The goal is an elastic constant C12 of 33.30 GPa, within 3.00 GPa, found among 9 crystals of space group P4/mmm that contain hydrogen. The elastic constant C12 of each candidate is calculated in turn with PET-OMAD-S in UPET.

Earlier calculations give the formation energy for each candidate:

| candidate | formation energy (eV/atom) |
|---|---|
| RbLiH2 | -0.03 |
| Cd2AsH | 0.17 |
| ZnCuH2 | 0.46 |
| RbKH2 | -0.19 |
| Ca2AsH | -0.93 |
| LiZnH2 | -0.03 |
| Zn2AsH | 0.12 |
| CsRbH2 | -0.18 |
| Mg2AsH | -0.42 |

In earlier results for crystals of space group P4/mmm that contain hydrogen, the elastic constant C12 was mostly higher where the formation energy was higher. This helps decide which candidate to try.

We start with Mg2AsH and get 43.08 GPa. Since the result is too high, we turn to Ca2AsH, which has a lower formation energy (-0.93 eV/atom). It gives 32.21 GPa. That fits the target of 33.30 GPa. The crystal is found after two runs.